The strain along [100] under uniaxial stress at which SiO2 (Cc) reaches a chosen volume per atom

The task is to find the strain along [100] under uniaxial stress at which SiO2 (Cc) has a volume per atom of 15.69 Å³, to within 0.01 Å³. The volume per atom is calculated with Tersoff in LAMMPS 22 Jul 2025. Calculations can only be carried out at the following settings: -4.5, -3, -1.5 and 0 %.

The first run, at -4.5 %, gives 15.61 Å³. It is known that stretching a crystal usually gives it more volume. Since the value so far is too low, this points the search toward -3 %, and that setting gives 15.68 Å³. This meets the target of 15.69 Å³ within the tolerance, and the search ends.